At which biaxial strain in the (100) plane does Ga2SbAs (Pmm2) reach a volume per atom of 26.10 Å³, within 0.09 Å³? We answer that by running PBE calculations in VASP. The runs are limited to -2.4, -1.2, 0, +1.2 and +2.4 %, with nothing in between.

At 0 %, the result is 26.80 Å³. The value so far is too high, and we know that stretching a crystal usually gives it more volume. That points us to -1.2 %, which gives 26.34 Å³. The last step helped but fell short. Going on to -2.4 %, we get 25.91 Å³. So the search ends without a match. The settings -2.4 % and -1.2 % sit next to each other and bracket 26.10 Å³, yet both miss the tolerance. The best we have is -2.4 % with 25.91 Å³, and interpolating linearly puts the target at roughly -1.9 %.

For reference, this is the full list of runs, kept in the order we ran them.

| strain (%) | volume per atom (Å³) |
|---|---|
| 0 | 26.80 |
| -1.2 | 26.34 |
| -2.4 | 25.91 |